Sought: the biaxial strain in the (001) plane at which Ni3Ag2Sn2 (C2/m) has a density of 9.055 g/cm³, within 0.010 g/cm³. Calculations with PBEsol in VASP 6.6.1. The available settings are limited to -3.6, -2.4, -1.2 and 0 %.

At 0 %: 8.963 g/cm³.

-1.2 % comes next, because the value is too low and stretching a crystal usually lowers its density. It yields 9.048 g/cm³.

That matches 9.055 g/cm³ within tolerance, and the search stops here, after two runs.